The aim is the share of Ag replaced by K giving AgBr (rock salt) a density of 3.606 g/cm³, within 0.200 g/cm³, found by PBEsol calculations in SIESTA. Values exist only at 0, 25, 50, 75 and 100 %, with no intermediate settings.

Run one, at 100 %, gives 2.815 g/cm³. With the first run at the end of the range already too low, the remaining candidates lie on one side. Of these, 50 % comes next and gives 4.544 g/cm³. By a straight line through the two latest runs, the target lies at about 77 %, so 75 % is next, giving 3.614 g/cm³. The result matches the target of 3.606 g/cm³ within the tolerance, so the search ends after three runs.